**Screening crystals of three elements for a target maximum zone-centre phonon frequency without LO shift**

Which of these 17 crystals of three elements comes to a maximum zone-centre phonon frequency without LO shift of 198 cm⁻¹ within 20 cm⁻¹? Candidates are taken one at a time, with r2SCAN calculations in VASP.

Earlier calculations give the following values of volume per atom for the candidates.

```
candidate     structure  volume per atom (Å³)
ScInN2             R-3m                 12.07
Mg3Cd2O5           R-3m                 10.81
NiPd3Si8          Pm-3m                 15.27
ScAlO3              R3c                  9.77
ScInN2         I4_1/amd                 12.11
AlIn2Sb3           P3m1                 33.22
InB3N4            P-43m                  8.07
HfPdSi     half-Heusler                 18.28
Mg2TeS            I-42d                 27.58
AlAgCl4           P-42c                 29.24
MgCd3O4           P-4m2                 15.19
TaVC2            P4/mmm                 10.21
Ca2MgTe3          P-3m1                 30.42
Hg4TeS3           P-4m2                 28.36
SrAuO2           P4/mmm                 15.17
AgInTe2            P3m1                 34.36
MnCo2Ge         Heusler                 11.50
```

As a guide: in earlier results for crystals of three elements, a larger volume per atom usually came with a lower maximum zone-centre phonon frequency without LO shift.

The calculation for Ca2MgTe3, the first candidate, gives 244 cm⁻¹. That is too high, so a crystal with a larger volume per atom is next: AlIn2Sb3, whose volume per atom is 33.22 Å³. It gives 314 cm⁻¹. AlIn2Sb3 does not follow the rule of thumb: its result is further from the target. Volume per atom alone is not enough to guide the choice, and we go on. As the result is above the target, the next candidate should have a larger volume per atom. AgInTe2, at 34.36 Å³, comes out at 185 cm⁻¹. This is the crystal we were looking for, so the search stops here.